For TiSe2 (CdI2 type), the pressure is varied until the volume per atom is within 0.1 Å³ of 19.7 Å³. All runs use PBE+D3(BJ) in VASP 6.6.1. Runs exist for 0, 1, 2 and 4 GPa only. Other settings are not covered.

A first calculation at 0 GPa gives 20.5 Å³.

2 GPa is chosen next. The value so far is too high, and pressure lowers the volume per atom. The run with 2 GPa gives 19.7 Å³.

That lies within the tolerance, so no further runs are made.